Among 12 crystals of space group P3m1, which one has a minimum direct gap of 1.216 eV (within 0.050 eV)? We compute candidates singly with PBEsol in ABINIT 10.8.3.

From earlier calculations we already know the formation energy of every candidate. The table collects these values.

```
candidate   formation energy (eV/atom)
GaInB2N4                       -0.2487
ZnCd3SeS3                      -0.6224
GaAlSb2                        -0.1099
Al5InN6                        -1.2044
SrInAs                         -0.6966
InAlSb2                        -0.0784
Al3Sb2P                        -0.2000
ScCuNF                         -1.4514
Al2GaIn3P6                     -0.3322
Al2CS                          -0.4432
Zn2TeSe                        -0.4967
Al3SbAsP                       -0.3220
```

To choose candidates, we use a trend from earlier results: among crystals of space group P3m1, a higher formation energy mostly comes with a smaller minimum direct gap.

InAlSb2 comes first. Its minimum direct gap is 0.395 eV. The result falls short of the target. Next comes SrInAs, whose formation energy is lower at -0.6966 eV/atom, and it yields 0.812 eV. A straight line through the last two results places the target at a formation energy of about -1.2955 eV/atom. Among the remaining candidates, Al5InN6 comes nearest, with -1.2044 eV/atom, and gives 1.465 eV. We now compare the remaining candidates with the range that the search rule and the results define: a formation energy between -1.2044 eV/atom and -0.6966 eV/atom. None of them lies inside it, and the search closes here. The nearest value so far is 1.465 eV, for Al5InN6.